## Screening of crystals that contain aluminium for a given density

This report covers a search among 10 crystals that contain aluminium for a density of 5.557 g/cm³ within 0.100 g/cm³. Each candidate is calculated separately with vdW-DF-C09 in SIESTA.

The mean atomic mass is already known for all candidates and is listed as follows.

\begin{tabular}{lrr}
\hline
candidate & structure & mean atomic mass (u) \\
\hline
HfAlGaMoO8 & Cm & 41.6 \\
AlGaO3 & Cm & 28.9 \\
Al3Pt2 & P-3m1 & 94.2 \\
AlInTe2 & P-6m2 & 99.3 \\
Al2Cu & I4/mmm & 39.2 \\
AlGa3SbN3 & P3m1 & 50.0 \\
Al2PN & Amm2 & 24.7 \\
Al6SbAsP4 & C222 & 40.2 \\
Al4CoNi2Rh & Pmmm & 48.4 \\
BaAl2SnO6 & P4/mmm & 40.6 \\
\hline
\end{tabular}

Earlier results for crystals that contain aluminium show that those with a higher mean atomic mass mostly have a higher density. This guides the choice of candidates. First candidate: Al2PN. Calculated density: 2.840 g/cm³. Below target. The next candidate, AlGa3SbN3, has a higher mean atomic mass of 50.0 u and returns 5.473 g/cm³. This crystal meets the target, and no further candidates need to be checked.